A crystal with the wanted change in volume per atom among point defects in crystals that contain tellurium

Goal: find which of 17 point defects in crystals that contain tellurium has a change in volume per atom of 2.49 %, within 0.09 %. We calculate the change in volume per atom one candidate at a time with PBE+D3(BJ) in VASP. The table lists the distance to the site's neighbours of every candidate, taken from earlier calculations.

| candidate | crystal structure | defect | mean distance to neighbours (Å) |
|---|---|---|---|
| WMo3Te2Se6 | P3m1 | Bi-doped, cell of 36 atoms | 2.89 |
| BiSbTe2Se | R3m | Cl-doped, cell of 30 atoms | 2.98 |
| GaIn3Te4 | P3m1 | Cd-doped, cell of 32 atoms | 2.80 |
| NbWTeSe3 | P3m1 | In-doped, cell of 24 atoms | 2.91 |
| ScSbTe2Se | R3m | 7.14% Cl | 2.67 |
| ZrHfTeS3 | P3m1 | 8.33% As | 2.68 |
| Ga4TeSe3 | P3m1 | 8.33% As | 2.43 |
| HfSiTe | P4/nmm | 12.5% Zr | 2.84 |
| Mo4TeS7 | Pm | 12.5% Re | 2.50 |
| W4TeS7 | P3m1 | Br-doped, cell of 36 atoms | 2.66 |
| ZrSnTe4 | P-3m1 | Nb-doped, cell of 24 atoms | 2.79 |
| Nb2TeSe3 | P3m1 | 16.7% Bi | 3.07 |
| CrSiTe3 | R-3 | Ga-doped, cell of 30 atoms | 2.55 |
| Sn2Te2SeS | P3m1 | 12.5% Bi | 2.83 |
| In4Te2SeS | P3m1 | Bi-doped, −1% biaxial strain in the (0001) plane, cell of 32 atoms | 2.93 |
| GaIn3Te2Se2 | P3m1 | Si-doped, cell of 32 atoms | 2.44 |
| MnBi2Te4 | R-3m | Br-doped, cell of 28 atoms | 2.91 |

Earlier results for point defects in crystals that contain tellurium show that those with a larger distance to the site's neighbours mostly have a larger change in volume per atom. This guides the choice of candidates.

Starting candidate Br-doped MnBi2Te4. Result: −0.40 %.

We need a higher value and turn to Nb2TeSe3 with 16.7% Bi, with a larger distance to the site's neighbours of 3.07 Å. It returns 2.52 %.

This crystal fits 2.49 %, so the search closes after two runs.